At which biaxial strain in the (0001) plane does the strain normal to the plane of SiC (P6_3mc) come to -0.093 %, within 0.020 %? We answer this with calculations using PBEsol in CP2K. Only the settings -1, -0.5, +0.5 and +1 % were available for the calculations.

At -1 %, the first calculation gives 0.198 %. The value so far is too high. Since a crystal that is stretched in a plane usually gets thinner across it, the next setting should lie on the side that corrects this, so we try +0.5 %, which gives -0.096 %. With this result inside the tolerance, we can stop the search. Between the runs, an interpolation gives about +0.485 % for exactly -0.093 %.